### Adjusting strain along [11-20] under uniaxial stress to reach a chosen transverse strain in CdPbSeS (P3m1)

This workflow looks for the strain along [11-20] under uniaxial stress that brings the transverse strain of CdPbSeS (P3m1) to 0.351 %, allowing a deviation of 0.030 %, and answers the question with r2SCAN calculations in VASP 6.6.1. Calculations are limited to a fixed set of settings, namely -1, -0.5, +0.5 and +1 %.

The first run, at -0.5 %, gives 0.165 %. The value obtained so far is too low. Because a crystal that is stretched in one direction usually shrinks across it, the search moves to -1 %, which gives 0.331 %. At -1 %, the value of 0.331 % satisfies the target, so the search stops here after two runs.